Using PET-OMAD-S in UPET, I searched for the biaxial strain in the (0001) plane at which Hf7V (P-6m2) has a density of 13.337 g/cm³, within 0.030 g/cm³. Runs were only possible at -2, -1, 0, +1 and +2 %, so the answer is limited to those points.

The first run, at 0 %, gives 13.053 g/cm³. The value so far is too low. Since stretching a crystal usually lowers its density, the next setting to try is -1 %, which gave 13.203 g/cm³. Based on a straight line through the previous two runs, about -1.9 % should do it. Running at -2 %, the nearest option, gives 13.340 g/cm³. Done: -2 % gives 13.340 g/cm³, close enough to 13.337 g/cm³, after three runs.